At which pressure does the heat capacity at 300 K of SrO (rock salt) reach 22.79 J/(K·mol of atoms), within 0.05 J/(K·mol of atoms)? We answered this with calculations using PET-OMAD-S in UPET. Calculations are available only at 0, 3, 6, 9 and 12 GPa, so the answer is limited to these settings.

Starting at 0 GPa, we obtain 23.00 J/(K·mol of atoms).

With the first run at an extreme setting giving too high a value, there was only one way to go, and 3 GPa was run next, giving 22.79 J/(K·mol of atoms). This lies within the tolerance around the target of 22.79 J/(K·mol of atoms), so the search ends after two runs.